## Search over biaxial strain in the (0001) plane for the mean nearest-neighbour distance of MgZn3O4 (P3m1)

The aim is the biaxial strain in the (0001) plane at which MgZn3O4 (P3m1) has a mean nearest-neighbour distance of 1.9465 Å, within 0.0010 Å. Runs with LDA in CP2K are used to find it. Runs are available only at -2, -1, 0, +1 and +2 %.

The run at 0 % comes first and gives 1.9573 Å.
So far the value was too high. The next setting, -1 %, lies on the side indicated by the fact that stretching a crystal usually moves its atoms apart. Its result was 1.9500 Å.
The change was in the right direction but too small. Going further, to -2 %, gives 1.9435 Å.
Settings -2 % and -1 % are neighbours, and the target of 1.9465 Å lies between their results. Neither result falls within the tolerance. The closest is -2 %, with 1.9435 Å. A linear interpolation between the two reaches the target at about -1.5 %.